Biaxial strain in the (100) plane and the volume per atom of Ca3Cu2Cl2O4 (I4/mmm): locating a target value

The task is to find the biaxial strain in the (100) plane at which Ca3Cu2Cl2O4 (I4/mmm) has a volume per atom of 13.87 Å³. A deviation of 0.04 Å³ is allowed. Each run is a calculation with PBEsol, done in VASP 6.6.1. The allowed settings are -2, -1, 0, +1 and +2 %. We cannot run a calculation at any other setting.

We start at 0 %. The result is 14.05 Å³. The value so far is too high. We know that stretching a crystal usually gives it more volume. So the next setting is −2 %, on the side this points to. It gives 13.67 Å³. A linear estimate from the last two runs gives about −0.9 %. The nearest available setting is −1 %. There we get 13.86 Å³. This is within the tolerance, so the search ends.